The aim here is to find the biaxial strain in the (001) plane at which Pb3Se2S (Immm) attains a minimum direct gap of 0.21 eV, to within 0.01 eV. The answer comes from calculations with LDA, run in GPAW 26.7.0. The crystal structures used here had previously been relaxed with PBE. Calculations are available only at the following settings: -1.2, 0, +1.2 and +2.4 %.

The first run, at 0 %, gives 0.28 eV. The value exceeds the target. Since one point alone gives no direction, a further run follows at -1.2 %, yielding 0.21 eV. With this result inside the tolerance, the search is complete after two runs.